We want the biaxial strain in the (0001) plane at which TiCrSiN (R3m) has a maximum atomic spin moment of 0.455 μB, give or take 0.020 μB, and find it with PBEsol in GPAW. We can run calculations at -2, -1, 0, +1 and +2 % and at no other settings.

The first run, at +1 %, gives 0.530 μB. That is too high, and a single run does not show which way to go, so a second run is made at +2 %. It gives 0.618 μB. Drawing a straight line through the last two results puts the target at roughly +0.1 %. We therefore run at 0 %, the closest setting available, and get 0.455 μB. That is close enough to the target of 0.455 μB, and the search stops after three runs.